Among 12 crystals of space group P-62m, one with a c-axis phonon-limited resistivity at 300 K of 46.7 μΩ cm, within 3.0 μΩ cm, is sought. Calculations use PBEsol in the unnamed plane-wave code, one candidate per run. The Drude plasma energy of each candidate is known from earlier calculations and is listed below.

```
candidate  Drude plasma energy (eV)
TaN                            3.27
TaW2N3                         6.38
Rh5Mo                          5.30
NiRu2                          4.70
ScTi5                          2.92
Pd5Mo                          3.11
AlRu5                          4.33
CoRu2                          4.61
Pt5Mo                          3.96
AlAu5                          7.44
AlAg5                          7.53
NbN                            3.14
```

In earlier results for crystals of space group P-62m, the Drude plasma energy and the c-axis phonon-limited resistivity at 300 K mostly move in opposite directions. A candidate with a higher Drude plasma energy is therefore expected to have a lower c-axis phonon-limited resistivity at 300 K. The search starts with AlAg5: c-axis phonon-limited resistivity at 300 K is 3.8 μΩ cm. The result is below target. Next is Rh5Mo, with a lower Drude plasma energy of 5.30 eV, giving 11.5 μΩ cm. The value is too low. TaN, whose Drude plasma energy is lower at 3.27 eV, gives 10.9 μΩ cm. The rule of thumb fails for TaN: its result is further from the target. Factors besides Drude plasma energy play a part. ScTi5 follows, chosen for its lower Drude plasma energy of 2.92 eV. Result: 92.5 μΩ cm. From a straight line through the last two points, the target lies at a Drude plasma energy of roughly 3.12 eV. Pd5Mo, with 3.11 eV, comes closest and gives 46.6 μΩ cm. With this result inside the tolerance, this crystal is the answer. The search ends.